Finding the pressure at which ZrO (P-62m) reaches a target mean nearest-neighbour distance

For ZrO (P-62m), I determine with mBEEF calculations in VASP 6.6.1 the pressure at which the mean nearest-neighbour distance comes to 2.140 Å within 0.002 Å. The settings available to me were 0, 5, 10, 15 and 20 GPa, and I have no results in between.

At 0 GPa, the first calculation yields 2.177 Å.

At this point my result was too high. It is known that pressure usually brings the atoms closer together, so the next setting I chose was 5 GPa, and it yielded 2.164 Å.

A straight line through the last two runs reaches the target at about 14.2 GPa. The nearest available setting is 15 GPa, which gives 2.141 Å.

The result agrees with 2.140 Å within the tolerance, which concluded the search. In total I made three runs.